# Finding the pressure that gives NaTaO3 (cubic perovskite) the wanted minimum direct gap

We look for the pressure that gives NaTaO3 (cubic perovskite) a minimum direct gap of 3.40 eV, within 0.01 eV, using r2SCAN+D3(BJ)-ATM+SOC calculations in the unnamed code. You may choose from 0, 4, 8 and 16 GPa, and no other settings are possible.

We start at 4 GPa and obtain 3.38 eV.

Next, to find out which way to move from a value that is too low, we run at 0 GPa: 3.34 eV.

The direction has to be reversed, so the next run is at 8 GPa, which yields 3.40 eV.

With this, the result is within the tolerance and we stop after three runs.